**Pressure required for a target minimum direct gap in MoSeS (P-6m2)**

The aim is to find the pressure at which the minimum direct gap of MoSeS (P-6m2) reaches 0.987 eV, within 0.006 eV. This is determined from LDA calculations in Elk 10.4.9. The crystal structures were relaxed with PBE+D3(BJ) before these calculations. No runs can be made at settings other than 0, 1, 2 and 3 GPa.

A first run at 0 GPa yields 0.908 eV. Starting from an extreme setting gave a value that is too low. That leaves settings on one side only, and the next run, with 2 GPa, gives 0.986 eV. This is within the tolerance, and the search ends here.